The task is to identify which of 11 films that contain magnesium has an electron affinity of 3.40 eV within 0.06 eV. Candidates are calculated one after another with LAK, using VASP. The geometries were not relaxed in these calculations but had been optimized earlier with PBEsol. The candidates are listed below together with their band gap, taken from earlier calculations.

```
candidate           crystal structure                     film  band gap (eV)
MgZn2CdTe4(010)                    Cm                    8.8 Å            2.5
Mg2SnO4(010)                     Pbam                   14.7 Å            3.9
MgPbO2(100)                    P4/nmm                    6.0 Å            1.9
MgZnCd3Te5(11-20)                 R3m                    6.8 Å            2.1
MgCdSeS(11-20)                    R3m                    8.3 Å            2.9
MgZnGe3O8(100)                      –  10 Å, Zn at the surface            3.9
MgCd4Te2Se3(11-20)                R3m                    6.6 Å            2.1
Mg2Ge3O8(100)                       –  10 Å, Mg at the surface            4.0
Mg2ZnCdS4(11-20)                 R-3m                    7.4 Å            1.7
MgSnN2(11-20)                    P3m1                    3.4 Å            1.6
CaMgTe2(11-20)                   P3m1                   11.8 Å            3.0
```

For films that contain magnesium, a larger band gap has been found in earlier results to go mostly with a smaller electron affinity, and the selection was guided accordingly. The calculation for Mg2SnO4(010), chosen as the first candidate, gives 3.29 eV. As the value falls short of the target, a candidate with a smaller band gap is chosen, namely CaMgTe2(11-20) (3.0 eV), which yields 2.52 eV. The result for CaMgTe2(11-20) moved away from the target, contrary to the rule of thumb, so the band gap alone does not determine the outcome. The search is continued. A crystal with a smaller band gap is required because the result lies below the target. Mg2ZnCdS4(11-20), with a band gap of 1.7 eV, is calculated next and gives 3.91 eV. As the value exceeds the target, a candidate with a larger band gap is chosen, namely MgZn2CdTe4(010) (2.5 eV), which yields 3.13 eV. Since the value is too low, the search moves to a smaller band gap. For MgZnCd3Te5(11-20), with 2.1 eV, 3.39 eV is obtained. This is within the tolerance of the target, 3.40 eV, and this crystal is therefore identified as the one sought. The search ended after five runs.